**Which of the crystals that contain aluminium has the wanted mean nearest-neighbour distance?**

Among 13 crystals that contain aluminium, the one with a mean nearest-neighbour distance of 1.97 Å is to be found, to within 0.04 Å. The candidates are calculated one at a time in Quantum ESPRESSO 7.5 with PBEsol.

Each candidate has a known mean atomic mass, and these values are listed in the following table.

```
candidate	structure	mean atomic mass (u)
Ti2AlSn	P6_3/mmc	60.4
Al2GaInN4	I-4	36.8
HfAlTlBi2	P-4m2	165.6
Al3Co2	P-3m1	39.8
ScAlCO	R-3m	25.0
AlPbS2F	P4/mmm	63.5
Al2Cu2Ag	R-3m	57.8
Al4NiPtRu2	R-3m	70.5
Al4CuRu	C2/m	45.4
LaAlSi	I4_1md	64.7
Sc2AlGaN4	P4/mmm	30.3
ScAlGaInO6	Cm	35.2
Al2NiRu	Heusler	53.4
```

Earlier results for crystals that contain aluminium show that those with a higher mean atomic mass mostly have a larger mean nearest-neighbour distance. This is used to guide the choice of the next candidate. A value of 2.32 Å is obtained for AlPbS2F, the first candidate. The value is too high. The next candidate is therefore ScAlCO, whose mean atomic mass of 25.0 u is lower, and 1.99 Å is found for it. This crystal is therefore the one that was looked for, and the search is complete.